Finding the biaxial strain in the (0001) plane that gives Zr2Te3Se (P3m1) a chosen volume per atom

For Zr2Te3Se (P3m1), the volume per atom depends on the biaxial strain in the (0001) plane. The search seeks a volume per atom of 28.208 Å³, within 0.030 Å³. The calculations use CP2K with LDA. Runs can be made at -0.5, 0, +0.5 and +1 % only.

The first run is made at +0.5 %. The result is 28.035 Å³. The last result was too low. In general, stretching a crystal usually gives it more volume. This led to +1 % as the next setting, with a result of 28.200 Å³. The value is within the tolerance of the target, so the search stopped.